**Finding the biaxial strain in the (001) plane that gives NbWMo2 (Pm) a chosen density**

We want the biaxial strain in the (001) plane at which NbWMo2 (Pm) has a density of 11.874 g/cm³. A deviation of up to 0.030 g/cm³ is acceptable. The calculations use PET-OMAD-S in UPET 0.3.1. Runs are available only at -3, -1.5, 0, +1.5 and +3 %.

First run: at 0 %, the result is 12.226 g/cm³.

At this point the value is too high. A known fact helps here: stretching a crystal usually lowers its density. It points the search toward +1.5 %. The value for +1.5 % is 12.051 g/cm³.

Draw a straight line through the last two results. It meets the target near +3.0 %. We run the nearest setting, +3 %, and get 11.860 g/cm³.

The target was 11.874 g/cm³. This result lies within the tolerance, so we stop after three runs.